At which biaxial strain in the (001) plane does TiCd (P4/nmm) have a density of states near the Fermi level of 0.69 states/eV per atom, within 0.01 states/eV per atom? This is determined with PBEsol calculations in FLEUR MaX-R8.1. The answer must come from runs at 0, +1, +2 and +3 %, since these are the only settings that can be computed.

The first run, at 0 %, gives 0.61 states/eV per atom. The opening run at the end of the available range fell short of the target. With one side excluded, +2 % is tried next. It gives 0.69 states/eV per atom. That meets the target within the tolerance. The search stops here after two runs.